At which biaxial strain in the (0001) plane does AlCuO2 (R-3m) have a maximum zone-centre phonon frequency without LO shift of 749.77 cm⁻¹, within 0.50 cm⁻¹? To be answered by PBEsol calculations in Quantum ESPRESSO 7.5. Runs are available only at -0.5, 0, +0.5 and +1 %.

The first calculation, at 0 %, gives 755.76 cm⁻¹. Above target, direction unknown from one point. Second run at -0.5 % gives 759.14 cm⁻¹. A line through the last two results gives about +0.89 %. Nearest setting is +1 %, result 750.01 cm⁻¹. The result is close enough to 749.77 cm⁻¹. Search ends.